## Finding the biaxial strain in the (001) plane at which In2AsP (F-43m) reaches a given volume per atom

The question is at which biaxial strain in the (001) plane the volume per atom of In2AsP (F-43m) reaches 26.55 Å³, within 0.04 Å³. I answered it with PBEsol calculations in GPAW 26.7.0. Settings other than -2.4, -1.6, -0.8 and 0 % cannot be run.

Run one, at 0 %: 26.62 Å³. The value so far is too high. Since stretching a crystal usually gives it more volume, the next run was -1.6 %, which gave 26.23 Å³. With the target between the results at -1.6 % and 0 %, the next setting is -0.8 %, giving 26.43 Å³. There is no setting that meets 26.55 Å³ within the tolerance. The results for the neighbouring settings -0.8 % and 0 % lie on either side of it, and neither is close enough. 0 % is the closer one, at 26.62 Å³. Joining the two results with a straight line gives about -0.29 % for the target.